Nb2Pb4O9 (P-3m1): volume per atom controlled by pressure

The aim was to find the pressure for which the volume per atom of Nb2Pb4O9 (P-3m1) equals 15.011 Å³ within 0.100 Å³. All runs used SCAN in VASP 6.6.1. Calculations are available only at the following settings: 0, 2, 4 and 8 GPa.

An initial calculation at 4 GPa yields 15.189 Å³.
It is known that pressure lowers the volume per atom. As the value so far was too high, the search moved to 8 GPa, where the result was 14.686 Å³.
Although the target of 15.011 Å³ is bracketed by the results at the adjacent settings 4 GPa and 8 GPa, neither result lies within the tolerance. Of the two, 4 GPa comes closest, giving 15.189 Å³. Interpolating linearly between them places the target near 5.4 GPa.